Which of 12 crystals of space group C2/m has an effective electron mass of 0.437 mₑ, within 0.010 mₑ? This is found by calculations with LDA in SIESTA, one candidate at a time. Relaxation of the structures was done beforehand, with r2SCAN.

Earlier work provides band gap for each candidate, as listed in the following table.

```json
[
  {"candidate": "Sc3GaN4", "band gap (eV)": 0.456},
  {"candidate": "Al4GeO8", "band gap (eV)": 3.863},
  {"candidate": "ZnH8Br2N4", "band gap (eV)": 4.286},
  {"candidate": "Y2Hf2O7", "band gap (eV)": 4.285},
  {"candidate": "Mg3Zn2O5", "band gap (eV)": 2.869},
  {"candidate": "YSc2InN4", "band gap (eV)": 0.811},
  {"candidate": "Y2Si2O7", "band gap (eV)": 4.717},
  {"candidate": "Ga4GeO8", "band gap (eV)": 2.132},
  {"candidate": "Ga2O3", "band gap (eV)": 2.101},
  {"candidate": "Y2Ge2O7", "band gap (eV)": 3.935},
  {"candidate": "Mg2TaN3", "band gap (eV)": 1.085},
  {"candidate": "Mg3ZnS4", "band gap (eV)": 1.573}
]
```

It has been found for crystals of space group C2/m that, where the band gap is larger, the effective electron mass is mostly larger as well. This guides the search.

The search begins with ZnH8Br2N4. It gives 0.567 mₑ. The result is too high. A smaller band gap is therefore sought. Ga4GeO8 is chosen (2.132 eV), and it gives 0.257 mₑ. The last two results are joined by a straight line. It meets the target near a band gap of 3.383 eV. So Al4GeO8 is taken, at 3.863 eV, and gives 0.424 mₑ. A straight line through the last two results puts the target at a band gap of about 3.998 eV. Of the crystals left, Y2Ge2O7 comes nearest, with 3.935 eV. It gives 0.437 mₑ. With this crystal, the search is complete after four runs.